### Search among crystals that contain antimony for a set maximum atomic spin moment

Which of these 12 crystals that contain antimony has a maximum atomic spin moment of 4.68 μB, within 0.20 μB? We calculate the maximum atomic spin moment one candidate at a time, using PBE+U in VASP. The table lists the volume per atom for each candidate, from earlier calculations.

| candidate | structure | volume per atom (Å³) |
|---|---|---|
| Li3Ni2SbO6 | C2/m | 9.6 |
| CoNi3Sb4O12 | P-1 | 11.9 |
| Eu3Sb2As2 | Fdd2 | 31.2 |
| Gd8Hf2CuSb5 | I422 | 26.2 |
| EuRu4Sb12 | Im-3 | 24.4 |
| MnSb2O4 | P4_2/mbc | 17.3 |
| Mn4Sb2O9 | Pbam | 13.9 |
| NbVSbO6 | P-1 | 12.8 |
| Li2V3SbO8 | R-3m | 11.4 |
| GdTiSb3 | Pbcm | 25.4 |
| Li4Mn5Sb3O16 | Cm | 11.7 |
| Y2CrSbO7 | Imma | 12.4 |

Guide for the choice: among crystals that contain antimony, a larger volume per atom has mostly come with a larger maximum atomic spin moment in earlier results. First candidate: GdTiSb3. Its maximum atomic spin moment is 6.92 μB. Too high. Next is a crystal with a smaller volume per atom: MnSb2O4, at 17.3 Å³. It gives 4.61 μB. That matches the target of 4.68 μB. This is the crystal sought.